### Screening sheets that contain indium by energy above the bulk

I searched 8 sheets that contain indium for an energy above the bulk of 0.32 J/m², allowing 0.01 J/m². The calculations were made with r2SCAN+rVV10 in the unnamed code, one candidate after another.

Earlier calculations provide the mean nearest-neighbour distance for all of the candidates, which I list here.

```json
[
  {"candidate": "GaInSe2", "form": "3 layers", "mean nearest-neighbour distance (Å)": 2.514},
  {"candidate": "ScInTe3", "form": "2 layers", "mean nearest-neighbour distance (Å)": 2.806},
  {"candidate": "In6Se5S", "form": "2 layers", "mean nearest-neighbour distance (Å)": 2.612},
  {"candidate": "GaIn3Se3S", "form": "2 layers", "mean nearest-neighbour distance (Å)": 2.521},
  {"candidate": "InTe", "form": "3 layers", "mean nearest-neighbour distance (Å)": 2.812},
  {"candidate": "In2Se3", "form": "2 layers", "mean nearest-neighbour distance (Å)": 2.622},
  {"candidate": "In2SeS", "form": "single layer", "mean nearest-neighbour distance (Å)": 2.553},
  {"candidate": "ScNb2InSe4S4", "form": "single layer", "mean nearest-neighbour distance (Å)": 2.496}
]
```

The search was guided by a trend seen in earlier results for sheets that contain indium, namely that a larger mean nearest-neighbour distance mostly comes with a lower energy above the bulk.

1. The search began with ScInTe3, which gave 0.27 J/m².
2. To bring the value up, the next crystal needed a smaller mean nearest-neighbour distance. I took In2Se3, with 2.622 Å, and the result was 0.15 J/m².
3. Contrary to the rule of thumb, In2Se3 moved the result away from the target. The mean nearest-neighbour distance clearly does not decide the matter alone, and the search went on. To bring the value up, the next crystal needed a smaller mean nearest-neighbour distance. I took ScNb2InSe4S4, with 2.496 Å, and the result was 0.32 J/m².

This is the crystal sought. The search took three runs in total.